### Share of B replaced by Al as a control of the density in BP (zinc blende)

The aim is the share of B replaced by Al that brings the density of BP (zinc blende) to 2.3 g/cm³ within 0.1 g/cm³. The calculations use PBEsol in GPAW 26.7.0. Calculations are available only at 0, 25, 50, 75 and 100 %.

The calculation at 50 %, the starting point, gives 2.6 g/cm³. Since the result exceeds the target and the direction of change is not yet known, a second run follows at 25 %, yielding 2.8 g/cm³. We reverse direction to 75 %, since the previous step led away from the target. This gives 2.5 g/cm³. Since the last step approached the target without reaching it, we go further, to 100 %, and obtain 2.3 g/cm³. With this, the search for 2.3 g/cm³ is complete after four runs.